# Identifying a crystal with a prescribed minimum direct gap among crystals of space group P-4m2

Among 8 crystals of space group P-4m2, one with a minimum direct gap of 0.55 eV within 0.08 eV is sought. Candidates are calculated one after the other with PBEsol using CP2K 2026.2.

The mean nearest-neighbour distance of each candidate is known from earlier calculations and is listed in the following table.

```
candidate	mean nearest-neighbour distance (Å)
Al4AsP3	2.40
Si3Sn	2.45
ZrTiS4	2.48
ScNbO4	2.01
NbAlO4	1.91
Ga4AsP3	2.38
LuTaO4	2.07
In4AsP3	2.57
```

In selecting candidates, use is made of the observation, based on earlier results for crystals of space group P-4m2, that a larger mean nearest-neighbour distance is mostly associated with a smaller minimum direct gap.

Starting with Al4AsP3, the calculated minimum direct gap is 1.45 eV. Since the result exceeds the target, the next candidate is chosen with a larger mean nearest-neighbour distance. This is In4AsP3, with a mean nearest-neighbour distance of 2.57 Å, and its calculation yields 0.20 eV. A straight line through the last two results places the target at a mean nearest-neighbour distance of about 2.52 Å. Of the remaining candidates, ZrTiS4 comes nearest, with 2.48 Å, and it gives 0.28 eV. The result is below the target, which points to a crystal with a smaller mean nearest-neighbour distance. For Si3Sn, with a mean nearest-neighbour distance of 2.45 Å, the value obtained is 0.51 eV. With this result, the crystal sought has been found, the target of 0.55 eV having been met after four runs.